Calculations with r2SCAN in VASP 6.6.1 serve to determine the share of Ga replaced by In at which GaAlN2 (P3m1) reaches a mean nearest-neighbour distance of 1.9078 Å, within 0.0030 Å. Calculations can be carried out only at the following settings: 0, 25, 50, 75 and 100 %.

The first run, at 25 %, gives 1.9165 Å. Too high so far. With only one run the direction is unknown, so 0 % is tried next and gives 1.9087 Å. The target of 1.9078 Å is met at 0 %, with 1.9087 Å, after two runs.